The question here is which of 14 crystals of three elements has a mean nearest-neighbour distance of 2.438 Å, within 0.040 Å. The mean nearest-neighbour distance is calculated one candidate at a time with PET-OMat-S in UPET 0.3.1. Each candidate's mean atomic mass, which is known beforehand, is given below.

```json
[
  {"candidate": "AlGa5As6 (P31m)", "mean atomic mass (u)": 69},
  {"candidate": "GePbBr4 (C2/m)", "mean atomic mass (u)": 100},
  {"candidate": "MgGeSb2 (Pna2_1)", "mean atomic mass (u)": 85},
  {"candidate": "LiVS2 (C2/m)", "mean atomic mass (u)": 31},
  {"candidate": "MnPtO3 (R3c)", "mean atomic mass (u)": 60},
  {"candidate": "NbSi7C8 (P3m1)", "mean atomic mass (u)": 24},
  {"candidate": "TiCoIr2 (P4mm)", "mean atomic mass (u)": 123},
  {"candidate": "WMo5N6 (P-3m1)", "mean atomic mass (u)": 62},
  {"candidate": "LaTaO4 (P-4m2)", "mean atomic mass (u)": 64},
  {"candidate": "MgTi11Si8 (P4/m)", "mean atomic mass (u)": 39},
  {"candidate": "TiPtSi2 (Pmn2_1)", "mean atomic mass (u)": 75},
  {"candidate": "Sn4Se7S (R3m)", "mean atomic mass (u)": 88},
  {"candidate": "CsMnI3 (P6_3/mmc)", "mean atomic mass (u)": 114},
  {"candidate": "CoIrSi2 (Pmn2_1)", "mean atomic mass (u)": 77}
]
```

Among crystals of three elements, a higher mean atomic mass has mostly gone together with a larger mean nearest-neighbour distance in earlier results. The search uses this as a guide.

We start with MgTi11Si8, which gives 2.507 Å. The result lies above the target. We therefore move to a lower mean atomic mass and calculate LiVS2 (31 u), which yields 2.431 Å. This crystal therefore meets the requirement, which completes the search.